Share of Li replaced by Na as a control on the mean nearest-neighbour distance of Li2O (antifluorite)

Using PBE in CP2K, we look for the share of Li replaced by Na that brings the mean nearest-neighbour distance of Li2O (antifluorite) to 2.40 Å, allowing a tolerance of 0.01 Å. No settings other than 0, 25, 50, 87.5 and 100 % were considered in the runs.

Starting at 25 %, the result is 2.17 Å. Being below the target, this result calls for a second run to fix the direction. At 50 %, the value is 2.27 Å. The last two runs, joined by a straight line, point to roughly 82 %. At 87.5 %, the closest setting available, the value is 2.37 Å. A linear estimate from the last two results places the target near 99 %. We therefore run at 100 %, the closest available setting, and obtain 2.44 Å. No available setting meets the target of 2.40 Å within the tolerance. The results for the neighbouring settings 87.5 % and 100 % bracket it, but both miss. Of the two, 87.5 % comes closest, giving 2.37 Å, and linear interpolation places the target at roughly 93 %.